We want the pressure at which ZnCu2GeSe4 (I-42m) has a lattice parameter c of 11.01 Å, to within 0.01 Å. To find it we run PBEsol in GPAW 26.7.0 at several settings. The setup allows runs at 0, 2, 4 and 6 GPa and at nothing in between.

A first calculation at 6 GPa yields 10.85 Å.

Our last value was too low, and since pressure usually shortens the lattice parameters, we know where to look next. The run at 2 GPa gives 11.01 Å.

11.01 Å at 2 GPa meets the target of 11.01 Å, so we stop here after two runs.